### Finding the biaxial strain in the (010) plane that gives Ga2O3 (C2/m) the wanted band gap

For Ga2O3 (C2/m), we search for the biaxial strain in the (010) plane that gives a band gap of 1.89 eV, with a tolerance of 0.01 eV. The calculations use PBE in Quantum ESPRESSO. Calculations are limited to this set: -0.5, 0, +0.5 and +1 %.

The first run, at 0 %, gives 2.01 eV. Since the value is too high and one run gives no direction, we try -0.5 % next, which gives 2.06 eV. A linear estimate from the last two runs points to about +1.20 %. We take +1 %, the closest available setting, and get 1.89 eV. That is close enough to 1.89 eV, and the search ends after three runs.